### Reaching a target pressure in TiSi (rock salt) by varying the volume per atom

The question: at which volume per atom does the pressure of TiSi (rock salt) reach 40.1 GPa, within 3.0 GPa? Calculations with PBEsol in VASP 6.6.1 answer it. Runs are available only at 12.861, 15.939, 15.983 and 17.78 Å³.

We begin at 15.939 Å³. The result is 0.4 GPa. So far the value is too low. We know that a smaller volume means a higher pressure. The search therefore moves to 12.861 Å³. The result is 40.2 GPa. The result is close enough to 40.1 GPa. The search is complete after two runs. Exactly 40.1 GPa would correspond to about 12.8687 Å³, interpolated between the runs.